Matching a wanted net spin moment per atom among crystals of four elements

This section looks for one among 13 crystals of four elements with a net spin moment per atom of 0.13 μB, within 0.03 μB. Candidates are calculated one at a time with PBE+rVV10L in VASP. All structures had first been relaxed with PBEsol. Earlier calculations give the density of states near the Fermi level for every candidate. They are listed below.

| candidate | DOS within 0.2 eV of the Fermi level (states/eV per atom) |
|---|---|
| Sr2ZrRuO6 (P4/mmm) | 0.3 |
| FeCo3Ni3Ge (P4mm) | 0.9 |
| In2Co3Pd3Bi2 (Pmm2) | 0.7 |
| Co2Ni2PdPt (P3m1) | 1.2 |
| Sr2TiRuO6 (P4/mmm) | 0.3 |
| Zn3FeNi3Ge (P4mm) | 0.7 |
| In2Co3Pd3Sn2 (Pmm2) | 0.9 |
| ZrTi2PbO6 (P4/mmm) | 0.5 |
| In2Co3Pd3Sb2 (Pmm2) | 0.7 |
| FeCu2GeS4 (I-42m) | 0.3 |
| La2ScRuO6 (P4/mmm) | 0.3 |
| FeNi3Ir3Ge (P4mm) | 1.0 |
| HfTi2PbO6 (P4/mmm) | 0.7 |

The choice is guided by earlier results. For crystals of four elements, those with a higher density of states near the Fermi level mostly show a larger net spin moment per atom. First, Co2Ni2PdPt is calculated. The result is 0.91 μB. Since this is too high, Sr2TiRuO6 is chosen next. Its density of states near the Fermi level, 0.3 states/eV per atom, is lower. It gives 0.07 μB. A linear estimate from the last two results places the target near a density of states near the Fermi level of 0.4 states/eV per atom. The closest remaining candidate is ZrTi2PbO6 (0.5 states/eV per atom). It gives 0.14 μB. This is the crystal that was looked for. The search ends here.